## Finding a target volume per atom among crystals of space group P-3m1 that contain boron

The question is which of 8 crystals of space group P-3m1 that contain boron has a volume per atom of 10.5 Å³, within 0.5 Å³. The volume per atom is calculated for one candidate at a time with PBE in VASP. Already available for all candidates is the mean atomic mass, as listed below.

\begin{tabular}{lr}
\hline
candidate & mean atomic mass (u) \\
\hline
B2C & 11.21 \\
B3N2 & 12.09 \\
Ti2NbB3 & 36.84 \\
Zn3BH9 & 16.62 \\
Ti2B3 & 25.63 \\
Ga2BAs3 & 62.50 \\
Li4BH & 6.60 \\
Zr5Hf2B & 102.99 \\
\hline
\end{tabular}

For crystals of space group P-3m1 that contain boron, earlier results indicate that the volume per atom is mostly larger when the mean atomic mass is higher. This trend was applied when selecting candidates.

A first calculation for Ti2NbB3 yields 11.8 Å³. Since the value is too high, a lower mean atomic mass is looked for. Ti2B3 (25.63 u) is chosen and gives 10.8 Å³. With this, the sought crystal is found, and no further candidates were calculated.